## Tuning the Fermi velocity of ZrTaSiC (R3m) by pressure

The question here is at which pressure the Fermi velocity of ZrTaSiC (R3m) comes within 0.004 ×10⁵ m/s of 4.243 ×10⁵ m/s. I answered it with PBEsol calculations in SIESTA 5.4.2. My runs can be set up at 0, 3, 6 and 9 GPa and nowhere else.

I started at 9 GPa, which gives 4.271 ×10⁵ m/s. At the extreme setting used first, the result was too high. I therefore turned to the remaining side and ran 3 GPa, which gives 4.219 ×10⁵ m/s. A straight line through the two latest runs points to about 5.8 GPa. The nearest available setting is 6 GPa, where I obtained 4.243 ×10⁵ m/s. I accepted this value, since it lies within the tolerance, and made no further runs.